**Screening crystals of four elements for a target elastic constant C12**

The aim is to find which of 8 crystals of four elements has an elastic constant C12 of 29 GPa, within 4 GPa. The elastic constant C12 is calculated with LDA in GPAW 26.7.0, one candidate at a time.

The table lists the volume per atom of the candidates, taken from earlier calculations.

```
candidate  structure  volume per atom (Å³)
TiTaCN        P4/mmm                 10.00
Ga4SbAs2P      P-42m                 22.99
BeCd2Te2S      I-4m2                 25.67
Y4AsPS3        P-6m2                 23.38
LiZrSiP       P4/nmm                 14.97
SrAlGeH         P3m1                 18.21
AlGa2SbP2      I-4m2                 22.38
YScAlN3         P3m1                 10.93
```

In crystals of four elements, earlier results link a larger volume per atom mostly to a lower elastic constant C12. This trend guides which candidate comes next.

The search begins with LiZrSiP, at 73 GPa. To lower the result, AlGa2SbP2 is chosen for its larger volume per atom of 22.38 Å³. It gives 32 GPa. This is within tolerance of the target, 29 GPa, so this crystal is the one sought. The search took two runs.